**FeC5O5 (C2/c): density against pressure**

Aim: find the pressure at which FeC5O5 (C2/c) has a density of 2.09 g/cm³ (tolerance 0.01 g/cm³). Method: HSE06+D3, run in VASP. Calculations are limited to the settings 0, 0.5, 1 and 1.5 GPa.

Run 1, at 0 GPa, gives 1.86 g/cm³. The result is too low, and pressure raises the density. Moved to 1 GPa accordingly, which gives 2.03 g/cm³.

A straight line through the last two runs reaches the target at about 1.35 GPa. Nearest available setting is 1.5 GPa, which gives 2.08 g/cm³. This is close enough to 2.09 g/cm³, so the search ends here, after three runs.